# Change in volume per atom of ZnS (zinc blende) as a function of pressure

We look for the pressure at which ZnS (zinc blende) has a change in volume per atom of -2.7 %. A deviation of up to 0.2 % is accepted. Each run is a Stillinger-Weber calculation with LAMMPS. Runs are only possible at 2.5, 5, 7.5 and 10 GPa.

The first run, at 7.5 GPa, gives -5.8 %. We are below the target. With one point the direction is unclear, so the next run is at 10 GPa. It yields -6.9 %. A straight line through the last two runs reaches the target at about 0.5 GPa. The nearest available setting is 2.5 GPa, which gives -2.6 %. That is within the tolerance of the target. The search ends here.

Here is the full list of runs. The order is the order in which they were made.

\begin{tabular}{lr}
\hline
pressure (GPa) & change in volume (\%) \\
\hline
7.5 & -5.8 \\
10 & -6.9 \\
2.5 & -2.6 \\
\hline
\end{tabular}